Calculations with PBEsol in GPAW, performed for one candidate at a time, were used to find which of 10 crystals of space group R-3m that contain tellurium has a formation energy of -0.34 eV/atom, within 0.02 eV/atom. For each candidate, the table below lists the volume per atom from earlier calculations.

```
candidate	volume per atom (Å³)
ZnCoTe2	20.007
CsPt2Te3	32.430
NiSnTe2	23.067
BaBeTe2	29.152
InBiTe2	31.910
AgSbTe2	26.801
LiBiTe2	28.459
BaHgTe2	34.457
HgPbTe2	29.933
GeBiTe2	28.471
```

The choice of the next candidate was based on earlier results for crystals of space group R-3m that contain tellurium, in which a larger volume per atom mostly accompanies a lower formation energy.

We began with CsPt2Te3, whose formation energy comes out as -0.59 eV/atom.

With the value below the target, we turned to GeBiTe2, whose volume per atom is smaller at 28.471 Å³, giving -0.06 eV/atom.

Assuming a linear relation between the last two points, the target corresponds to a volume per atom of roughly 30.563 Å³. Among the candidates left, HgPbTe2 is closest at 29.933 Å³, and it yields -0.19 eV/atom.

From the last two results, a straight line meets the target at a volume per atom of roughly 31.620 Å³. Among those left, InBiTe2 is nearest with 31.910 Å³, and its result is -0.23 eV/atom.

With the results in hand and the search rule applied, the wanted crystal is expected to have a volume per atom between 31.910 Å³ and 32.430 Å³. Among the candidates not yet tried, none lies in that range, and the search therefore ends here. The closest value was found for InBiTe2, namely -0.23 eV/atom.